One at a time, 10 crystals that contain germanium are calculated with PET-OMAD-S in UPET 0.3.1 until one gives a Debye temperature of 285.0 K within 7.0 K. Each candidate's mean atomic mass, available beforehand, is tabulated below.

```
candidate      structure  mean atomic mass (u)
GePb2Se3           P-3m1                120.66
Ge4TeS3             R-3m                 64.29
Si2Ge3C               Cm                 47.68
Si3GeSn2N8            Pm                 36.17
SiGe7               P3m1                 67.06
Si5GeSnPb             Cm                 67.37
Pt8SiGe3          P4/mmm                150.55
HfNiGe      half-Heusler                103.27
Pt6Si2Ge             P-6                144.36
Ti3NbGe2            I4mm                 63.63
```

Earlier results for crystals that contain germanium indicate that those with a higher mean atomic mass mostly have a lower Debye temperature, which is used to guide the search. The first candidate, Si2Ge3C, gives a Debye temperature of 405.0 K. Next is HfNiGe, whose mean atomic mass of 103.27 u is higher. Its result is 344.5 K. A higher mean atomic mass is needed, and GePb2Se3 (120.66 u) is calculated next, returning 203.1 K. Combining the completed calculations with the search criterion places the mean atomic mass of the sought crystal between 103.27 u and 120.66 u. None of the untested candidates lies within this window. Among the crystals computed so far, HfNiGe came closest, with 344.5 K.